**Setting the lattice parameter b of Si3GeSnC3 (Pm) through the choice of pressure**

Using the chgnet package with CHGNet 0.3.0, we change the pressure for Si3GeSnC3 (Pm) until its lattice parameter b lies within 0.01 Å of 3.14 Å. No setting other than 0, 2.5, 5, 7.5 and 10 GPa can be run.

The run at 0 GPa comes first and returns 3.24 Å. So far the result is too high, and pressure usually shortens the lattice parameters. The search therefore moves to 5 GPa and obtains 3.18 Å. A straight line through the last two results points to roughly 8.3 GPa. We take 7.5 GPa, the nearest setting available, and get 3.16 Å. From a straight line through the last two points, the target lies at about 10.0 GPa. At 10 GPa, the nearest available setting, the run gives 3.14 Å. The result is close enough to 3.14 Å, and the search ends here.

Table of the runs described above, in the order made:

```json
[
  {"pressure (GPa)": 0, "b (Å)": 3.24},
  {"pressure (GPa)": 5, "b (Å)": 3.18},
  {"pressure (GPa)": 7.5, "b (Å)": 3.16},
  {"pressure (GPa)": 10, "b (Å)": 3.14}
]
```